**Pressure as a means of adjusting the lattice parameter a of WGe2 (I4/mmm)**

We searched for the pressure at which the lattice parameter a of WGe2 (I4/mmm) equals 3.282 Å to within 0.001 Å. All runs used PBEsol as implemented in VASP. No setting other than 0, 1.5, 3 and 4.5 GPa is accessible to the calculations.

The starting point was 3 GPa, which gave 3.289 Å.

So far the result is too high. It is known that pressure usually shortens the lattice parameters. The search therefore moves to 4.5 GPa. There the value is 3.282 Å.

This lies within the tolerance of the target value. No further runs are needed.